We want the biaxial strain in the (110) plane at which ZrNbO4 (P-4m2) has a density of 6.30 g/cm³, give or take 0.01 g/cm³. I used PBE in VASP 6.6.1 to find it. The settings available to me are -1.5, -1, -0.5 and 0 %, and nothing in between.

Starting at 0 %, I got 6.17 g/cm³.
Right now the value is too low. Since stretching a crystal usually lowers its density, I moved to -1 %. The value there is 6.26 g/cm³.
A straight line through the last two runs reaches the target at about -1.44 %. The nearest available setting is -1.5 %, which gives 6.30 g/cm³.
That is within the tolerance, so the search stops here.